To find which of 11 crystals of space group Pmm2 reaches a minimum direct gap of 3.174 eV within 0.100 eV, the candidates are calculated in turn with r2SCAN+rVV10 in VASP 6.6.1. Before these calculations, the structures had been relaxed with a different method, PBE.

The candidates are listed below together with their mean atomic mass, which does not need to be calculated.

| candidate | mean atomic mass (u) |
|---|---|
| BaCaZr2O6 | 46 |
| MgCd2SnSe4 | 85 |
| BaCaTi2O6 | 37 |
| GaInAsP | 73 |
| Ba2ZrTiO6 | 51 |
| KTi2BiO6 | 44 |
| Ba3ZrTi2O9 | 50 |
| MgCd2SnO4 | 54 |
| GaAl3N4 | 26 |
| Zr2TeO3 | 60 |
| CdPb3Te3S | 144 |

Previous results for crystals of space group Pmm2 point to a common trend, in which candidates with a higher mean atomic mass mostly have a smaller minimum direct gap. This trend is used to pick the next candidate.

The first crystal to be calculated is KTi2BiO6, and the result is 3.474 eV. Because the value is too high, the search turns to Ba2ZrTiO6, which has a higher mean atomic mass (51 u). The calculation gives 3.144 eV. That meets the target of 3.174 eV within the tolerance, and the search stops after two runs.